### Matching a target minimum direct gap across crystals of space group P3m1

This search asks which of 12 crystals of space group P3m1 has a minimum direct gap of 0.7 eV, within 0.1 eV. We calculate the minimum direct gap with r2SCAN in VASP, one candidate at a time. The following table lists the volume per atom for each candidate, taken from earlier calculations.

```json
[
  {"candidate": "ScGa2N3", "volume per atom (Å³)": 12.5},
  {"candidate": "KYMgH6", "volume per atom (Å³)": 10.7},
  {"candidate": "Ge5SnTeSe5", "volume per atom (Å³)": 25.1},
  {"candidate": "Si3GeC4", "volume per atom (Å³)": 10.7},
  {"candidate": "LiYTeO", "volume per atom (Å³)": 21.3},
  {"candidate": "CaZn2CdO4", "volume per atom (Å³)": 14.4},
  {"candidate": "Mg3HgTe2S2", "volume per atom (Å³)": 28.3},
  {"candidate": "Ga2BSbAs2", "volume per atom (Å³)": 21.3},
  {"candidate": "HgPbTeSe", "volume per atom (Å³)": 37.2},
  {"candidate": "Cd4Hg2Se5S", "volume per atom (Å³)": 28.6},
  {"candidate": "La2Lu2Y2O9", "volume per atom (Å³)": 14.2},
  {"candidate": "ZrHfTiPb3O9", "volume per atom (Å³)": 13.8}
]
```

The search draws on a trend from earlier results: crystals of space group P3m1 with a larger volume per atom mostly have a smaller minimum direct gap.

For LiYTeO, the first candidate, the calculation yields 1.0 eV. Too high, so we choose Ge5SnTeSe5, whose volume per atom is larger at 25.1 Å³. Its result is 0.6 eV. The result falls within the tolerance of the target, so this crystal is the one sought, found after two runs.